## Finding a chosen minimum direct gap among crystals that contain zinc

Which of 9 crystals that contain zinc has a minimum direct gap of 2.4 eV, within 0.1 eV? The minimum direct gap is calculated for one candidate at a time. The calculations use HSE06 in the unnamed code.

Each candidate's volume per atom comes from an earlier calculation. The table gathers these values.

```
candidate	structure	volume per atom (Å³)
Sr2ZnCu2S2O2	I4/mmm	15.87
Zn2GaCuTe4	I-42m	28.33
ZnCd4Te4Se	I-4m2	32.72
Li2ZnSiSe2S2	C2	20.76
Mg2ZnSe2S	Cmc2_1	24.04
Zn2SiSnP4	I-4	20.88
ZnAg2SnS4	I-4	23.29
Zn2HgS3	I2_12_12_1	19.57
TiZn2GeO6	R3	9.82
```

For crystals that contain zinc, earlier results link two properties. When the volume per atom is larger, the minimum direct gap is mostly smaller. The search follows this trend.

1. Start with Zn2HgS3. The calculation gives 1.6 eV.
2. Too low. The next candidate needs a smaller volume per atom. That is Sr2ZnCu2S2O2, at 15.87 Å³. Its result is 2.4 eV.

This crystal meets the target of 2.4 eV. The search is complete.